Using GPAW 26.7.0 with PBE, we searched for the strain along [001] under uniaxial stress that brought the mean nearest-neighbour distance of TiRu2Mo (P4/mmm) to 2.6547 Å, within a tolerance of 0.0006 Å. Only the settings 0, +1, +2 and +3 % were available for the calculations.

At 0 %, the initial run resulted in 2.6472 Å. The next step followed from the fact that stretching a crystal usually moves its atoms apart. Given that the value so far was too low, +1 % was evaluated and produced 2.6507 Å. Drawing a straight line through the last two points gave an estimate of about +2.1 %. The nearest available setting was +2 %, which gave 2.6547 Å. This met the target of 2.6547 Å within the tolerance, completing the search after three runs.